This section locates, by PBE+D3(BJ) calculations in the unnamed plane-wave code, the pressure for which the maximum zone-centre phonon frequency without LO shift of Ta2Mo2O11 (R-3m) equals 1060 cm⁻¹ within 3 cm⁻¹. Calculations are available only at 0, 2, 4 and 8 GPa.

Starting at 4 GPa, we obtain 1050 cm⁻¹.

A single run leaves the direction open, and the value is below the target. We therefore calculate at 8 GPa as well and obtain 1066 cm⁻¹.

The search ends unsuccessfully: 4 GPa and 8 GPa are neighbours whose results enclose 1060 cm⁻¹, yet both miss the tolerance. Interpolating linearly gives about 6.5 GPa. Of the two, 8 GPa is closer, at 1066 cm⁻¹.